Which pressure gives Ta2Nb3As5 (C2/m) a volume per atom of 18.402 Å³, within 0.060 Å³? Runs with r2SCAN in the unnamed plane-wave code settle this. The available settings are 0, 3, 6 and 9 GPa. Runs cannot be performed anywhere else.

We start at 0 GPa and obtain 18.820 Å³. The value so far is too high. Since pressure lowers the volume per atom, the next setting to try is 3 GPa, which gives 18.371 Å³. The result agrees with the target of 18.402 Å³ within the tolerance, so no further runs are needed.